I search 10 crystals of three elements for a volume per atom of 13.7 Å³, allowing 0.1 Å³. One candidate at a time, I compute the volume per atom with EAM in LAMMPS. Known in advance is the mean atomic mass of each candidate, as follows.

| candidate | mean atomic mass (u) |
|---|---|
| CoNi2Pd (F-43m) | 70.68 |
| Fe3Co2Ni7 (Pmmm) | 58.02 |
| AgAu2Pt (P-6m2) | 174.22 |
| Fe2Pd9Pt (P4/mmm) | 105.38 |
| FeCo2Ni (Pmm2) | 58.10 |
| CoPd6Pt (R-3m) | 111.57 |
| Cu2AgPt (P2/m) | 107.51 |
| Al2CoPt2 (Imm2) | 100.61 |
| FeNi4Pd (P-3m1) | 66.17 |
| Fe3Co2Ni7 (P-4m2) | 58.02 |

Among crystals of three elements, a higher mean atomic mass has mostly gone with a larger volume per atom in earlier results, and this guides my choice.

For Fe3Co2Ni7 (Pmmm), my first candidate, I obtain 11.1 Å³. To bring the value up I need a higher mean atomic mass, so I calculate Cu2AgPt (107.51 u) and find 13.6 Å³. With this I have found the crystal for the target of 13.7 Å³ after two runs.